At which biaxial strain in the (010) plane does the volume per atom of Fe2CoNiB4 (Pm) reach 7.68 Å³, within 0.02 Å³? PBEsol calculations in VASP 6.6.1 answer this. The accessible settings are limited to 0, +1, +2 and +3 %.

At 0 %, the first run yields 7.65 Å³. So far the result is too low. Because stretching a crystal usually gives it more volume, the search moves to +2 %. The result there is 7.81 Å³.

The target sits between the runs at 0 % and +2 %. The run at +1 % in between gives 7.73 Å³. The search ends without a match. The neighbouring settings 0 % and +1 % give results on either side of 7.68 Å³, both outside the tolerance. 0 % comes closest, with 7.65 Å³. Linear interpolation puts the target at about +0.4 %.